This record asks which of 10 crystals that contain silicon has a band gap of 3.97 eV, to within 0.20 eV. The band gap is calculated for one candidate at a time with LAK in VASP 6.6.1. All structures were relaxed with PBE in an earlier step, and were not relaxed again for these calculations.

Known values of mean atomic mass for all candidates:

| candidate | structure | mean atomic mass (u) |
|---|---|---|
| Si2PbN4 | I-42d | 45.6 |
| SiGe5N8 | I-4 | 35.9 |
| Si2GePbN4O2 | P1 | 42.4 |
| Si2GeC | R3m | 35.2 |
| Si2GeN4 | Pm | 26.4 |
| TiSiSnO6 | P1 | 32.3 |
| TaSi3Ge2C2 | Cm | 54.3 |
| MgSiN2 | Pna2_1 | 20.1 |
| HfSiGe3SnN8 | Pm | 46.8 |
| HfSi2SnO8 | P-1 | 40.1 |

For crystals that contain silicon, earlier results link a higher mean atomic mass to a smaller band gap in most cases, so candidates were chosen with this in mind. Starting with TaSi3Ge2C2, the calculated band gap is 0.00 eV. As the result falls short of the target, the next candidate has a lower mean atomic mass. Si2GeC (35.2 u) yields 0.00 eV. To bring the value up, a candidate with a lower mean atomic mass is needed. MgSiN2, whose mean atomic mass is 20.1 u, gives 4.99 eV. On a linear estimate the target corresponds to a mean atomic mass of about 23.2 u. Among those left, Si2GeN4 lies closest with 26.4 u. Its result is 4.43 eV. Taking the last two results as points on a straight line places the target at a mean atomic mass near 31.6 u. With 32.3 u, TiSiSnO6 is the nearest remaining candidate. It gives 4.00 eV. The result for TiSiSnO6, 4.00 eV, satisfies the target, and the search ends after five runs.